Using PBEsol in Quantum ESPRESSO 7.5, I calculate the mean nearest-neighbour distance of 12 crystals that contain hafnium one at a time until one gives 2.50 Å within 0.03 Å. For all candidates, the mean atomic mass is known in advance:

| candidate | structure | mean atomic mass (u) |
|---|---|---|
| CaHfO3 | cubic perovskite | 53 |
| BaHfSb2 | I4/mmm | 140 |
| HfGeN2 | C2/m | 70 |
| HfCuF6 | P-1 | 45 |
| Hf4Co7Ge6 | Im-3m | 92 |
| HfSiO4 | F-43m | 45 |
| HfGeO4 | P-4m2 | 53 |
| ZrHfTi2Nb2N6 | P3m1 | 53 |
| Hf2TiC2N | P-3m1 | 74 |
| Li4Hf2SiGeO10 | P-4m2 | 36 |
| Sc2HfGeO7 | Cm | 41 |
| ZrHfO4 | I4_1/a | 56 |

In earlier results for crystals that contain hafnium, the mean nearest-neighbour distance mostly rises with the mean atomic mass, so a higher mean atomic mass points to a larger mean nearest-neighbour distance. I picked candidates on that basis.

Starting with ZrHfO4, I obtain a mean nearest-neighbour distance of 2.07 Å. That is too low, so I take a crystal with a higher mean atomic mass next: Hf4Co7Ge6, with 92 u. It gives 2.48 Å. This crystal meets the target of 2.50 Å, which ends the search.